We want to find the biaxial strain in the (001) plane at which Si2CN4 (Aea2) has a band gap of 4.346 eV, give or take 0.005 eV. To find it, we run PBE calculations in VASP 6.6.1. The available settings are limited to -2, -1, 0, +1 and +2 %.

Starting at +1 %, the result is 4.366 eV. Since the value is too high and one run shows no direction, we add a run at 0 %. It comes out at 4.369 eV.

The last step went the wrong way, so we try +2 %, on the other side. It gives 4.346 eV. This is close enough to the target, and no further runs are needed.